A minimum optical phonon frequency of 53 cm⁻¹, within 9 cm⁻¹, is sought among 9 crystals that contain beryllium. The minimum optical phonon frequency of each candidate is obtained separately from a PET-OMAD-S calculation in UPET.

The mean atomic mass of every candidate is already known and is listed below.

```
candidate       structure  mean atomic mass (u)
Be2Cd2HgTe5           R3m                 108.1
MgBeTe4            P2_1/c                  90.6
Be5Pt               F-43m                  40.0
BeS              wurtzite                  20.5
Be2C         antifluorite                  10.0
MgBeSe4            P2_1/c                  58.2
BeO              P4_2/mnm                  12.5
BeCdSeS              Pmm2                  58.1
MgBeS4             P2_1/c                  26.9
```

For crystals that contain beryllium, earlier calculations indicate that where the mean atomic mass is higher, the minimum optical phonon frequency is mostly lower. This trend steers the search. First to be calculated is Be2C, which comes out at 654 cm⁻¹. To bring the result down, a crystal with a higher mean atomic mass is needed, and Be2Cd2HgTe5, with a mean atomic mass of 108.1 u, gives 17 cm⁻¹. As the result is too low, the search moves to a lower mean atomic mass and takes MgBeTe4 (90.6 u), which comes out at 55 cm⁻¹. This result lies within the tolerance, and the crystal is the one sought.